Formation energy as a selection criterion for crystals that contain tellurium

Candidates are drawn from 15 crystals that contain tellurium, and for each in turn the formation energy is calculated with PBE+D3(BJ) in VASP 6.6.1. The aim is a value of -0.241 eV/atom, within 0.030 eV/atom.

Values of the mean nearest-neighbour distance from earlier calculations are given for each candidate in the table below.

```
candidate     structure  mean nearest-neighbour distance (Å)
Sb4Te3S3            R3m                               2.8727
Sb3AsTe5S           R3m                               2.9152
HfNbTe2Se2         P3m1                               2.6982
Ga4GeTe7          P-3m1                               2.8036
NbReTe2Se2         P3m1                               2.6176
NbSn2Te3Se3        P3m1                               2.7702
Sb2Te            P4/nmm                               3.0667
In2BiSbTe6           Cm                               2.9835
Pt2Mo2Te3Se5       P3m1                               2.5918
ZrWTeS3           P-6m2                               2.5838
TaWTe3Se             Pm                               2.7073
Zr2TeSe2S          P3m1                               2.6890
WMoTeSe3         Pmc2_1                               2.5608
Cd2Hg2TeS3         P3m1                               2.5820
BiTeCl           P6_3mc                               2.9903
```

Among crystals that contain tellurium, a larger mean nearest-neighbour distance has mostly gone with a higher formation energy in earlier results, and the choice is guided by this.

The first calculation, for Sb2Te, yields 0.134 eV/atom. The result exceeds the target. The next candidate is therefore Sb4Te3S3, whose mean nearest-neighbour distance is smaller at 2.8727 Å, and it yields -0.243 eV/atom. With the target of -0.241 eV/atom met within the tolerance, the search ends here, after two runs, with this crystal.